This search concerns Mg4SiSnO8 (P2/m): which pressure brings its minimum direct gap to 3.852 eV, within 0.020 eV? Each run is a calculation with PBE in CP2K. Runs may be made at 0, 3, 6 and 12 GPa. No other settings are possible.

The search begins at 0 GPa, with a result of 3.347 eV. The first value, obtained at the extreme setting, falls short of the target. Only one side is left open, and the next run, with 3 GPa, gives 3.523 eV. From a straight line through the last two points, about 8.6 GPa is expected to meet the target. The nearest setting is 6 GPa, and it gives 3.623 eV. By a linear estimate from the last two runs, the target lies near 12.9 GPa. The closest available setting, 12 GPa, gives 3.839 eV. Since this is within the tolerance, the search is closed, having taken four runs in total.